This section searches 11 crystals of space group P-3m1 for a density of 6.7 g/cm³ within 0.3 g/cm³, calculating one candidate after another with PBEsol in Quantum ESPRESSO. The following table gives the known mean atomic mass of all candidates.

| candidate | mean atomic mass (u) |
|---|---|
| Ge6SeS5 | 56.25 |
| Sn3SeS2 | 83.20 |
| BaLi2MgP2O8 | 26.10 |
| Ta2Nb | 151.60 |
| TiMo2CN2 | 46.63 |
| Hf4BS2N | 100.36 |
| Y2CuAgO4 | 51.65 |
| K3NaCr2O8 | 26.59 |
| GaIn2As3 | 87.35 |
| Li2AlGaO4 | 21.82 |
| Sc3GaCu4O8 | 36.67 |

The choice is guided by earlier results for crystals of space group P-3m1, in which a higher mean atomic mass was mostly accompanied by a higher density.

1. Sc3GaCu4O8 is calculated first. Its density is 5.0 g/cm³.
2. Since the value lies below the target, Y2CuAgO4 is chosen for its higher mean atomic mass of 51.65 u. It yields 5.5 g/cm³.
3. From a straight line through the two latest results, the mean atomic mass sought is about 87.60 u, so GaIn2As3, whose mean atomic mass of 87.35 u is nearest among those remaining, is calculated next. It gives 6.8 g/cm³.

With this result the crystal matches the target of 6.7 g/cm³ within the tolerance, and the search stops.